**Mean nearest-neighbour distance of Ba3SrZr2O8 (Amm2) versus strain along [001] under uniaxial stress: search for a target value**

Runs with r2SCAN in VASP determine at which strain along [001] under uniaxial stress the mean nearest-neighbour distance of Ba3SrZr2O8 (Amm2) comes to 2.2676 Å, within 0.0020 Å. Results can be obtained for -1.5, 0, +1.5 and +3 %, but not for intermediate or other settings.

At 0 %, the first run yields 2.2355 Å.
As the value is too low and stretching a crystal usually moves its atoms apart, the next run uses +3 %. The result is 2.2689 Å.
This is within tolerance of the target, 2.2676 Å, and the search ends after two runs.